## Searching crystals that contain aluminium for a target formation energy

Using PBEsol in Quantum ESPRESSO, we calculate the formation energy of candidates from a set of 11 crystals that contain aluminium, one at a time, until one lies within 0.02 eV/atom of −0.49 eV/atom.

The following table gives the known mean atomic mass for each candidate.

```
candidate    structure  mean atomic mass (u)
Al2Ga2AsN3          Cm                    39
Al5As3P2          Imm2                    42
AlGa3P4          I-42m                    45
Y2ScAlGa4N8       P3m1                    40
LaAl2Pb2         P-3m1                   121
AlCoRu            I4mm                    62
TiAl2RuW          I4mm                    77
AlW2N         P6_3/mmc                   102
TiAl3Co           P3m1                    38
AlGaB2As4        P-42m                    52
TiTa2Al9          C2/m                    54
```

Among crystals that contain aluminium, a higher mean atomic mass mostly goes with a higher formation energy, according to earlier results. That helps us decide which candidate to try.

First we calculate Y2ScAlGa4N8 and get −0.97 eV/atom. The value is below the target, so we go to a higher mean atomic mass. AlW2N, with 102 u, gives −0.12 eV/atom. Fitting a straight line to the last two results gives a mean atomic mass of about 75 u. The best match left is TiAl2RuW (77 u), which comes out at −0.32 eV/atom. From a straight line through the last two results, the target should sit at a mean atomic mass of about 56 u. TiTa2Al9, with 54 u, is the nearest remaining candidate and gives −0.36 eV/atom. That is too high, so we move to a crystal with a lower mean atomic mass: Al5As3P2, at 42 u. It gives −0.49 eV/atom. This crystal meets the target of −0.49 eV/atom within the tolerance, so we stop after five runs.